Calculations with PBEsol in the unnamed code locate the pressure that brings the density of CrMo3N4 (P-3m1) to 8.771 g/cm³, within 0.020 g/cm³. Results are available solely for 0, 5, 10 and 15 GPa.

Initially, at 5 GPa, the value is 8.902 g/cm³.

With the current value too high, the search moves to 0 GPa, because pressure raises the density. This setting gives 8.782 g/cm³. As this lies within the tolerance, no further runs are needed. The search took two runs.